The lattice parameter c of Sr2VInS6 (Pmm2) as a function of pressure

For Sr2VInS6 (Pmm2), we seek the pressure at which the lattice parameter c comes to 6.09 Å within 0.02 Å, using PET-OMAD-S calculations in UPET. Calculations are available only at 0, 2, 4 and 8 GPa, so the answer must be chosen from these settings.

The first run, at 0 GPa, gives 6.58 Å. The value so far is too high. Since pressure usually shortens the lattice parameters, the next run uses 2 GPa, which gives 6.43 Å. From a linear estimate based on the last two runs, the target should lie near 6.5 GPa. The run at 8 GPa, the nearest available setting, gives 6.09 Å. With this result inside the tolerance, the search stops.